At what pressure is the density of ZrRu (CsCl type) equal to 9.326 g/cm³, within 0.030 g/cm³? MACE-MPA-0 calculations in MACE give the answer. Calculations can be done at 0, 3, 6 and 12 GPa and at no other setting.

Starting at 0 GPa gives 9.070 g/cm³. 6 GPa comes next, because pressure raises the density and the value so far is too low. It gives 9.340 g/cm³. The result lies within the tolerance, so no further run is needed.